The question is at which pressure the mean nearest-neighbour distance of Pd2Ge (P6_3/mmc) reaches 2.5733 Å, within 0.0030 Å. I answered it with PBE calculations in GPAW. The available settings for runs are 0, 2.5, 5, 7.5 and 10 GPa, and no others.

Starting at 0 GPa gives 2.6115 Å. The value so far is too high. Since pressure usually brings the atoms closer together, the next run was 2.5 GPa, which gave 2.5966 Å. Drawing a straight line through the last two results puts the target near 6.4 GPa. I ran the nearest setting, 7.5 GPa, and got 2.5712 Å. This meets the target of 2.5733 Å within the tolerance, and the search stops after three runs.